## Search over pressure for the volume per atom of Y2ScAlN4 (P2/m)

The pressure at which Y2ScAlN4 (P2/m) has a volume per atom of 11.73 Å³ (tolerance 0.02 Å³) is determined from a series of PBEsol calculations with VASP. Calculations are available only at 0, 2, 4 and 6 GPa.

An initial calculation at 0 GPa gives 12.08 Å³. The result is too high. The next setting, 4 GPa, was taken on the side indicated by the fact that pressure lowers the volume per atom. It gave 11.84 Å³. A straight line through the last two runs reaches the target at about 5.8 GPa. The nearest available setting is 6 GPa, which gives 11.73 Å³. This is within the tolerance of the target, and the search ends.